### Finding the pressure that gives BP (wurtzite) a wanted mean nearest-neighbour distance

For BP (wurtzite), the mean nearest-neighbour distance is to be brought to 1.9333 Å, within 0.0020 Å, by choosing the pressure. Calculations with r2SCAN in the unnamed code at different settings settle the question. Calculations are available only at 0, 2.5, 5, 7.5 and 10 GPa, so the answer has to be chosen from among these settings.

The search opens with a run at 0 GPa, which gives 1.9591 Å. The result up to now is too high. It is known that pressure usually brings the atoms closer together, so the setting should be changed in that sense, and we therefore try 5 GPa, obtaining 1.9411 Å. On a straight line through the last two points, the target lies at about 7.2 GPa. The closest setting we can use is 7.5 GPa, and there the result is 1.9328 Å. This meets the target of 1.9333 Å within the tolerance, which ends the search.

Each run mentioned above appears once in the table that follows, in the order it was done.

```
pressure (GPa)  mean nearest-neighbour distance (Å)
0                                            1.9591
5                                            1.9411
7.5                                          1.9328
```